Which biaxial strain in the (010) plane gives Al2Ga4SbP5 (Cm) a density of 3.66 g/cm³, allowing 0.01 g/cm³? The answer comes from calculations with GFN1-xTB, run in tblite. Runs can only be done at -1.6, -0.8, 0, +0.8 and +1.6 %. Nothing in between is available.

A first run at -0.8 % gives a value of 3.74 g/cm³. The value so far is too high. Since stretching a crystal usually lowers its density, the next run moves to +0.8 %, which gives 3.66 g/cm³. That is close enough to the target of 3.66 g/cm³, so the search stops here after two runs.